Calculations with PBEsol in GPAW 26.7.0 are used to answer one question: at which biaxial strain in the (001) plane does AlSb (zinc blende) reach a band gap of 1.15 eV, within 0.03 eV? Not every setting can be computed. The runs are limited to 0, +1.5, +3 and +4.5 %.

Our first run is at +3 %. It yields 0.75 eV.

The result is too low, but one point alone does not show the direction. A second run at +4.5 % gives 0.55 eV.

Following the straight line through the last two runs leads to about 0.0 %. So the next run is at 0 %, which yields 1.14 eV.

The result lies within the tolerance, so no further runs are needed.